Target effective hole mass: a search over crystals that contain carbon

The aim is to find, among 11 crystals that contain carbon, one with an effective hole mass of 0.49 mₑ (tolerance 0.10 mₑ). Each candidate is calculated in turn with LAK in VASP 6.6.1. Prior to these runs, each structure was relaxed with PBE. Below are the minimum direct gaps of the candidates, as found in earlier calculations.

| candidate | structure | minimum direct gap (eV) |
|---|---|---|
| Si3Sn2C5 | P3m1 | 2.538 |
| HfSiC2 | P6_3mc | 1.614 |
| Si2CO6 | C2 | 6.905 |
| Si3Pb2C5 | P3m1 | 0.553 |
| TiSiC2 | P3m1 | 1.847 |
| TiSiC2 | R3m | 1.796 |
| Ge3Pb2C5 | C2 | 1.358 |
| CaMgC4 | Cm | 3.492 |
| Si5PbC6 | P3m1 | 1.336 |
| Si5GeC6 | P31m | 3.229 |
| Si4SnC5 | R3m | 3.238 |

Earlier results show that, for crystals that contain carbon, the effective hole mass is mostly larger when the minimum direct gap is larger. This guides which candidate comes next.

We start with Si2CO6, which gives 2.75 mₑ. Above the target, hence Si4SnC5 next, whose minimum direct gap of 3.238 eV is smaller. Result: 0.63 mₑ. A linear estimate from the last two results points to a minimum direct gap near 2.996 eV, so we take Si5GeC6 (3.229 eV), the nearest remaining, and get 0.62 mₑ. Too high. Next is TiSiC2 (P3m1), with the smaller minimum direct gap of 1.847 eV, giving 0.66 mₑ. TiSiC2 (P3m1) took the value further from the target despite its minimum direct gap, so the rule of thumb has limits here. We continue. Since the value is too high, we pick HfSiC2 with its smaller minimum direct gap (1.614 eV) and obtain 0.55 mₑ. The result is within tolerance, so this is the crystal sought, and the search ends after five runs.